### Finding the strain along [110] under uniaxial stress at which NbO2 (I4_1/amd) reaches a target transverse strain

The transverse strain of NbO2 (I4_1/amd) depends on the strain along [110] under uniaxial stress. Using r2SCAN in VASP, we search for the setting that brings it to 0.384 %, within 0.040 %. Calculations can be carried out only at the following settings: -1, -0.5, +0.5 and +1 %.

We begin at −0.5 % and obtain 0.179 %. The value obtained so far is too low. Since a crystal that is stretched in one direction usually shrinks across it, the next run uses −1 %, which gives 0.359 %. The result falls within the tolerance, and the search stops after two runs.